The bulk modulus was to come to 66.65 GPa, within 2.00 GPa, for one of 9 crystals of space group P-6 that contain phosphorus. The candidates were calculated singly with PET-MAD-S 1.6 in UPET. The candidates, with their formation energy from earlier calculations, were as follows.

```
candidate     formation energy (eV/atom)
Ca3Ag3BiP2                        -0.760
Ca6Ag6SbAsP4                      -0.854
Hf3Ru3As2P                        -0.950
Ca3Ag3As2P                        -0.894
Ca3Ag3SbP2                        -0.824
Ge3Sn3P5N3                         0.356
Ge3Sn3P2N6                         0.177
Ge3Sn3P6N2                         0.058
Ca3Ag3AsP2                        -0.884
```

Among crystals of space group P-6 that contain phosphorus, earlier results had shown that the bulk modulus was mostly lower where the formation energy was higher. The candidates were picked with this in mind.

1. For Ca6Ag6SbAsP4, the first candidate, the bulk modulus came out as 64.51 GPa.
2. Too low, so the search moved to a lower formation energy, choosing Ca3Ag3AsP2 at -0.884 eV/atom. It gave 66.90 GPa.

The crystal sought had been found, after two runs.